Which of the crystals that contain niobium meets a target minimum direct gap

Which of 13 crystals that contain niobium has a minimum direct gap of 2.5 eV, within 0.1 eV? The minimum direct gap is calculated with PBEsol in VASP 6.6.1, one candidate at a time.

Earlier calculations provide these mean nearest-neighbour distances for the candidates:

```
candidate         structure  mean nearest-neighbour distance (Å)
Nb2GeO6                  R3                                 1.90
Ta2Nb4S15                Cm                                 2.38
CaLiHfNbO6            F-43m                                 2.14
KLiNb2O6                 C2                                 2.02
Li3NbO4                Pnma                                 1.88
CaLiNbSnO6            F-43m                                 2.13
NbRhSi         half-Heusler                                 2.53
NbCu3S4               P-43m                                 2.32
NaSrHfNbO6            F-43m                                 2.16
Ba3Nb2PbO9            P-3m1                                 2.17
Ta2NbTl3B2O12          Amm2                                 1.85
NbSbO4                 Pnna                                 1.94
NbCu3Te3Se              R3m                                 2.49
```

Among crystals that contain niobium, earlier results link a larger mean nearest-neighbour distance to a smaller minimum direct gap in most cases. The search uses this.

The first run, on NbRhSi, yields 0.8 eV. The value falls short of the target, which points to a smaller mean nearest-neighbour distance. Ba3Nb2PbO9, with 2.17 Å, gives 2.1 eV. A linear estimate gives a mean nearest-neighbour distance of about 2.06 Å for the target. Among those left, KLiNb2O6 with 2.02 Å is closest, and its value is 3.7 eV. By a linear estimate from the last two results, the target lies near a mean nearest-neighbour distance of 2.13 Å. The closest candidate left is CaLiNbSnO6 (2.13 Å), which yields 3.5 eV. The value exceeds the target, which points to a larger mean nearest-neighbour distance. NaSrHfNbO6, with 2.16 Å, gives 2.5 eV. The search ends here. This crystal meets the target of 2.5 eV.